10 crystals that contain tin. Looking for a volume per atom of 21.19 Å³ (within 0.50 Å³). One calculation per candidate, PBE in VASP.

Mean atomic mass for all candidates, known beforehand:

| candidate | structure | mean atomic mass (u) |
|---|---|---|
| Sn2Sb | P4/nmm | 119.73 |
| Sc2SnSe5 | P4mm | 75.43 |
| Cu3Sn2 | Pm-3m | 85.61 |
| SnH2 | Cmmm | 40.24 |
| Sn3PbO4 | I4mm | 78.42 |
| Sn3Se2 | P4/nmm | 102.81 |
| SnH3 | R-3c | 30.43 |
| MgSn2N2 | P3m1 | 57.95 |
| Sn2TeO3 | P4/mmm | 68.84 |
| SnP2 | fluorite | 60.22 |

For crystals that contain tin, a higher mean atomic mass mostly goes with a larger volume per atom. That is from earlier results. We use it to pick the next candidate.

SnH3 first. Result: 15.54 Å³. This is below the target, so a crystal with a higher mean atomic mass is next: Sn2TeO3, with 68.84 u. It gives 19.30 Å³. Linear estimate for mean atomic mass: 88.15 u. Cu3Sn2 is closest among those left, with 85.61 u. Value 22.88 Å³. Linear estimate: mean atomic mass near 77.69 u. Nearest remaining candidate is Sn3PbO4, at 78.42 u. Got 19.67 Å³. Search stopped. The results so far and the search rule say the wanted crystal should have a mean atomic mass between 78.42 u and 85.61 u. No untried candidate falls in that range. Closest result: Sn3PbO4, with 19.67 Å³.